Search among films that contain bismuth for a target ionisation energy

Of 8 films that contain bismuth, which reaches an ionisation energy of 7.6 eV, within 0.1 eV? Calculations with LDA in CP2K answer this, one candidate at a time. All calculations used structures relaxed earlier with PBEsol.

Values of the band gap, taken from earlier calculations, are listed for all candidates.

```
candidate         crystal structure    film  band gap (eV)
Ga2In2BiP3(010)                  Cm   8.2 Å            0.9
Al3InBi3As(010)                  Cm  11.1 Å            0.4
NaBiTe2(11-20)                  R3m   5.2 Å            1.0
Tl2BiSbSe4(010)                C2/m   8.4 Å            1.0
BiVO4(001)                   I4_1/a   5.8 Å            2.6
Ga3Bi2P(100)                   Imm2   8.5 Å            0.6
Na6BiSb(11-20)                P-6m2   5.4 Å            0.4
TiAlBi2O6(11-20)                R-3  11.1 Å            1.0
```

The choice is guided by earlier results for films that contain bismuth: a larger band gap usually comes with a higher ionisation energy.

The first candidate is Tl2BiSbSe4(010), with an ionisation energy of 4.8 eV. The value lies below the target, so BiVO4(001) is chosen for its larger band gap, 2.6 eV. It yields 7.6 eV. This meets the target within the tolerance, so the search ends here with this crystal.